## Finding the strain along [100] under uniaxial stress that gives ZrTiPb2O6 (I4mm) its wanted minimum direct gap

This search asks at which strain along [100] under uniaxial stress ZrTiPb2O6 (I4mm) reaches a minimum direct gap of 2.618 eV, within 0.020 eV. VASP with PBE supplies the values. The available runs use -1, 0, +1 and +2 %, and nothing lies in between.

A first run at 0 % returns 2.819 eV. Too high, and with only one run we cannot yet choose a direction. At +2 %, the second run yields 2.575 eV. The target falls between the values at 0 % and +2 %. We therefore choose +1 %, between the two, and get 2.697 eV. The search ends without a setting that fits. The results for the neighbours +1 % and +2 % enclose the target of 2.618 eV, but each misses it by more than the tolerance. The best available choice is +2 %, which gives 2.575 eV, while a straight line between the two points reaches 2.618 eV at about +1.6 %.